Calculations with SevenNet at the SevenNet-0 level were carried out candidate by candidate to find which of 13 crystals that contain silicon has a shear modulus of 58 GPa within 2 GPa. From earlier calculations, the volume per atom is available for all candidates. These values are listed below.

```
candidate	volume per atom (Å³)
Ni3PdSi2 (P-3m1)	11.850
CoSiGe (half-Heusler)	13.838
TiVSi4 (F222)	13.489
GdSiO (R-3m)	17.642
Mg2SiSnAs4 (I-4)	26.303
HfSi5C6 (P3m1)	11.301
SiGe11 (P3m1)	23.422
NiPt3Si4 (Cmc2_1)	14.656
Ti3NbSi8 (Amm2)	14.585
CuSi2SnO6 (C2/c)	13.241
YTaSiGeO8 (I-4)	10.626
ZrTiSi2 (Pmc2_1)	16.479
Pd4Si3Ge (P2_1/m)	15.284
```

Among crystals that contain silicon, a larger volume per atom has mostly gone with a lower shear modulus in earlier results, and the choice of candidates is guided by this. Calculated first, SiGe11 has a shear modulus of 17 GPa. The value lies below the target, and the next candidate, CoSiGe, has a smaller volume per atom of 13.838 Å³. It yields 18 GPa. As the result is too low, YTaSiGeO8 was taken next because of its smaller volume per atom, 10.626 Å³, and it gives 58 GPa. The search therefore ends with this crystal, which is the one that was sought.